The task: find, among 11 crystals of space group P2/m, a crystal whose formation energy equals −3.30 eV/atom to within 0.10 eV/atom. MACE-MPA-0 calculations in MACE handle one candidate at a time.

Earlier calculations supply the mean nearest-neighbour distance for all candidates. We list them in the table below.

```
candidate,mean nearest-neighbour distance (Å)
ZrHfTi2O8,2.1112
Li2GaInO4,2.1101
Hf6NbVN8,2.2219
La4Se3O3,2.5812
MnFe2Ni3,2.5197
HfMoTe2Se2,2.6691
Cd4SiGeO8,2.0058
Hf3SnO8,2.0949
TiTa2VC4,2.1635
ZrHfNb2Se8,2.7511
Fe3WSb4,2.6071
```

Earlier results for crystals of space group P2/m show that those with a larger mean nearest-neighbour distance mostly have a higher formation energy. We use this to guide the choice. The search begins with HfMoTe2Se2 and obtains −0.63 eV/atom. That is too high, so we take a crystal with a smaller mean nearest-neighbour distance: Hf3SnO8, with 2.0949 Å. It gives −3.23 eV/atom. The result satisfies the target −3.30 eV/atom, so the search ends here. It takes two runs.